Finding the strain along [100] under uniaxial stress that gives Ni2PdPt (C2/m) a target volume per atom

This workflow looks for the strain along [100] under uniaxial stress that brings the volume per atom of Ni2PdPt (C2/m) to 13.625 Å³, with a tolerance of 0.010 Å³. The calculations use SevenNet-l3i5 in SevenNet. Runs are available only at the following settings: -2, -1, 0, +1 and +2 %.

The first run, at +1 %, gives 13.572 Å³.
A result that is too low can be corrected with a known relation, namely that stretching a crystal usually gives it more volume. Following it, the search continues at +2 %, which gives 13.629 Å³.
With this result inside the tolerance, the workflow stops, having used two runs in total.